# A crystal with a set maximum zone-centre phonon frequency without LO shift, chosen from crystals of space group C2/m

The task is to find, among 15 crystals of space group C2/m, a crystal whose maximum zone-centre phonon frequency without LO shift lies within 4.0 cm⁻¹ of 256.4 cm⁻¹. Candidates are calculated one after the other with EAM in LAMMPS 22 Jul 2025.

The candidates are listed below together with their known mean atomic masses.

| candidate | mean atomic mass (u) |
|---|---|
| CoCu2Ag | 73.47 |
| Co5Pd2 | 72.50 |
| Ni5Ag2 | 72.74 |
| FeCo2Pt | 92.20 |
| Ni7Pd | 64.66 |
| W5Mo2 | 158.73 |
| AlCu5 | 57.45 |
| Fe4Ni | 56.41 |
| Pd3Pt2 | 141.88 |
| TaW6 | 183.43 |
| CoW7 | 168.23 |
| Fe7Co | 56.23 |
| W3Mo4 | 133.62 |
| CoCu2 | 62.01 |
| Fe2CoNi3Pd2 | 69.94 |

Since earlier results for crystals of space group C2/m show that those with a higher mean atomic mass mostly have a lower maximum zone-centre phonon frequency without LO shift, the mean atomic mass of each candidate offered a guide to where its maximum zone-centre phonon frequency without LO shift would lie. FeCo2Pt is calculated first. Its maximum zone-centre phonon frequency without LO shift is 284.6 cm⁻¹. This is too high, so a crystal with a higher mean atomic mass is next: W3Mo4, whose mean atomic mass is 133.62 u. It gives 270.4 cm⁻¹. According to a straight line through the last two results, a mean atomic mass of about 174.46 u should meet the target. The closest of the remaining crystals is CoW7, with 168.23 u, which gives 243.2 cm⁻¹. The last two results, joined by a straight line, point to a mean atomic mass of about 151.43 u. Running W5Mo2 (158.73 u), the nearest remaining, gives 259.8 cm⁻¹. This is the crystal sought, since its result meets the target of 256.4 cm⁻¹.